Searching crystals that contain arsenic for a given volume per atom

There are 10 crystals that contain arsenic to choose from, and the goal is a volume per atom of 32.124 Å³ within 0.600 Å³. Candidates are calculated in turn with LAK in VASP.

The following list gives the mean atomic mass of each candidate, known in advance.

\begin{tabular}{lrr}
\hline
candidate & structure & mean atomic mass (u) \\
\hline
Al4SbAs3 & P-43m & 57 \\
AlGa3As2P2 & Amm2 & 56 \\
Al5BAs6 & P3m1 & 50 \\
Ag3AsO4 & P-43n & 58 \\
Ga4SbAs2P & P-42m & 73 \\
Al2In2Sb3As & Amm2 & 90 \\
BaCaMg4As4 & P2/m & 57 \\
AlGaIn4As2P4 & Cm & 69 \\
In2SbAs & P-4m2 & 107 \\
Al2AsN & P-4m2 & 36 \\
\hline
\end{tabular}

Earlier results for crystals that contain arsenic show that those with a higher mean atomic mass mostly have a larger volume per atom. That guides the choice of the next candidate.

The first candidate is Ag3AsO4, with a volume per atom of 15.300 Å³. That is too low, so the next pick has a higher mean atomic mass: In2SbAs, with 107 u. It gives 33.732 Å³. The last result lies above the target. Going to a lower mean atomic mass, the choice is Ga4SbAs2P with 73 u, giving 24.762 Å³. The result is below the target, so I moved to a crystal with a higher mean atomic mass, namely Al2In2Sb3As at 90 u. It gives 32.029 Å³. The value is acceptably close to 32.124 Å³, which makes this crystal the answer.